I looked for a crystal with a work function of 4.684 eV, within 0.020 eV, among 13 films that contain nickel, working through them one at a time with r2SCAN+rVV10 in the unnamed plane-wave code. The table below lists the mean nearest-neighbour distance of each candidate, taken from earlier calculations.

```
candidate           crystal structure                     film  mean nearest-neighbour distance (Å)
Ni2PtIrSi4(010)                     –  12 Å, Pt at the surface                                 2.32
NiPdSiGe(001)                  P2_1/m                   18.0 Å                                 2.34
NiIrSn4(101)                   P4/mmm                    7.2 Å                                 2.67
BeNi(110)                   CsCl type                    5.5 Å                                 2.21
HfNi3(0001)                      R-3m                   19.0 Å                                 2.51
NiSi(100)                        Pmmn                   17.7 Å                                 2.31
Ti2CoNi2Si4(11-20)               P3m1                    3.8 Å                                 2.26
AlNi(10-10)                      R-3m                    7.1 Å                                 2.35
NiPdSi2(100)                   Pmn2_1                    6.8 Å                                 2.28
Ni2Cu7(10-10)                   P-31m                   11.2 Å                                 2.44
NiSb2(010)                       Pnnm                   12.5 Å                                 2.50
GaNi7P2(100)                   I4/mmm                    5.4 Å                                 2.24
Ni3Si(311)                 Cu3Au type                    5.2 Å                                 2.30
```

Since earlier results for films that contain nickel show that a larger mean nearest-neighbour distance mostly comes with a smaller work function, I let this guide the choice.

For Ni2PtIrSi4(010), the first one I calculated, the result was 4.725 eV. This was too high, which called for a larger mean nearest-neighbour distance. I chose NiPdSiGe(001) at 2.34 Å, and the result was 4.687 eV. That makes this crystal the one being looked for, and the search stops here.